Goal: which of 10 crystals that contain lutetium has a maximum zone-centre phonon frequency without LO shift of 387.57 cm⁻¹, within 20.00 cm⁻¹? Maximum zone-centre phonon frequency without LO shift calculated one candidate at a time, with PET-OMAD-S in UPET.

Known from earlier runs: the mean nearest-neighbour distance of each candidate. See the table.

\begin{tabular}{lr}
\hline
candidate & mean nearest-neighbour distance (Å) \\
\hline
LuSe (rock salt) & 2.80 \\
LuAlHgC2 (P-4m2) & 2.33 \\
LuAlP2 (P3m1) & 2.43 \\
LuPd (CsCl type) & 2.94 \\
Lu3ZrTe4 (Pm-3m) & 2.98 \\
Lu3InN (Pm-3m) & 2.51 \\
LuBS3 (R-3c) & 1.98 \\
LuZnAlC2 (P-4m2) & 2.18 \\
LuHgSn (half-Heusler) & 2.94 \\
LuYIr6B4 (P6/mmm) & 2.36 \\
\hline
\end{tabular}

Earlier results on crystals that contain lutetium: as the mean nearest-neighbour distance rises, the maximum zone-centre phonon frequency without LO shift mostly falls. A larger mean nearest-neighbour distance usually means a lower maximum zone-centre phonon frequency without LO shift. This guides which candidate to try.

Began with LuHgSn, which gives 124.32 cm⁻¹.

Too low a result points to a smaller mean nearest-neighbour distance, and LuAlP2, at 2.43 Å, is calculated next, yielding 406.43 cm⁻¹.

This crystal is the one we wanted. Search done after two runs.